The task here is to find the biaxial strain in the (001) plane at which the density of WMoO6 (P4/mmm) comes to 5.494 g/cm³, within 0.008 g/cm³. We answer it by calculation with PBE in the unnamed code. For this question the available settings are 0, +0.5, +1 and +1.5 %, and the answer must be drawn from among them.

We begin at 0 % and obtain 5.590 g/cm³. The value so far is too high. Since stretching a crystal usually lowers its density, the next setting lies on the side that corrects this, and it is +0.5 %. It gives 5.540 g/cm³.

By a linear estimate from the two latest runs the target lies at about +0.96 %, so the next run is made at +1 %, the nearest setting available. It gives 5.489 g/cm³. This lies within the tolerance of the target, so the search ends after three runs.